We sought the strain along a shortest lattice vector under uniaxial stress at which the band gap of Hf2Se3S (single layer) reaches 0.591 eV, within 0.010 eV. The band gap was calculated with PBE in VASP. Only -1.6, -0.8, 0, +0.8 and +1.6 % are available as settings for the runs.

Starting at +0.8 %, we obtain 0.712 eV.
The value exceeds the target. A second run at −0.8 % gives 0.587 eV.
The target was 0.591 eV, and this result is within the tolerance. The search ended after two runs.
The exact value of 0.591 eV corresponds to about −0.749 %, interpolated between the runs.